A target elastic constant C12 among crystals of four elements

Using UPET with PET-OMat-S, elastic constant C12 is calculated candidate by candidate to find which of 14 crystals of four elements reaches 135 GPa within 5 GPa.

Earlier calculations give the volume per atom of each candidate, as listed below.

```json
[
  {"candidate": "Al2GaIn3Sb6", "structure": "P3m1", "volume per atom (Å³)": 33.3},
  {"candidate": "AlGa3Sb2As2", "structure": "P3m1", "volume per atom (Å³)": 27.0},
  {"candidate": "Y4MgScOs2", "structure": "R-3m", "volume per atom (Å³)": 22.5},
  {"candidate": "Al4CoNi2Ag", "structure": "P4/mmm", "volume per atom (Å³)": 13.0},
  {"candidate": "CoNiPdPt", "structure": "P4mm", "volume per atom (Å³)": 13.3},
  {"candidate": "Pt2IrMo3Si3", "structure": "P3m1", "volume per atom (Å³)": 17.1},
  {"candidate": "LaZnNi2Si", "structure": "I4mm", "volume per atom (Å³)": 17.0},
  {"candidate": "CaZnIN", "structure": "R3m", "volume per atom (Å³)": 19.8},
  {"candidate": "Ni4Pd3SiGe4", "structure": "I4mm", "volume per atom (Å³)": 14.1},
  {"candidate": "LaTiSO2", "structure": "P4/mmm", "volume per atom (Å³)": 15.4},
  {"candidate": "YAl2SiGe", "structure": "P-3m1", "volume per atom (Å³)": 20.6},
  {"candidate": "ScAl2BiO6", "structure": "R3", "volume per atom (Å³)": 10.7},
  {"candidate": "Ti2TaRu4W", "structure": "P4/mmm", "volume per atom (Å³)": 15.1},
  {"candidate": "YGaIn2O6", "structure": "P-6m2", "volume per atom (Å³)": 13.6}
]
```

Earlier results for crystals of four elements indicate that those with a larger volume per atom mostly have a lower elastic constant C12, which is used to guide the search.

First in line is Ni4Pd3SiGe4, with an elastic constant C12 of 108 GPa. A smaller volume per atom is needed, and ScAl2BiO6 (10.7 Å³) is calculated next, returning 137 GPa. Matching the target of 135 GPa, this crystal is the one sought, found after two runs.